## Identification of a crystal with a given shear modulus from among crystals that contain oxygen

Using MACE-MPA-0+D3(BJ) in MACE, the shear modulus is calculated for one candidate after another, in order to find which of 10 crystals that contain oxygen reaches 26.3 GPa within 3.0 GPa. The values of formation energy from earlier calculations are collected in the following table.

| candidate | formation energy (eV/atom) |
|---|---|
| LaTaSiGeO8 (I-4m2) | −2.8096 |
| K4IrO4 (I4/m) | −1.4149 |
| Al5In3O12 (P1) | −2.6283 |
| Sn4S7O (P1) | −0.5137 |
| NaSbO3 (P4/mbm) | −1.8046 |
| YBiSbBrO4 (I4/mmm) | −2.2763 |
| Zn2AlGaIn2O8 (R3m) | −2.0432 |
| Mg2SO4 (P2/c) | −1.7722 |
| Ba2HfTiO6 (P4/mmm) | −3.4588 |
| Y2Bi3SbBr2O8 (I4mm) | −2.2715 |

The choice is guided by earlier results for crystals that contain oxygen: where the formation energy is higher, the shear modulus mostly takes a smaller value.

The first candidate is K4IrO4, whose shear modulus comes out as 13.7 GPa. As the value falls short of the target, the next candidate should have a lower formation energy. This is Mg2SO4, at −1.7722 eV/atom, which gives 25.2 GPa. At 25.2 GPa, the result for Mg2SO4 meets the target of 26.3 GPa, and the search is complete after two runs.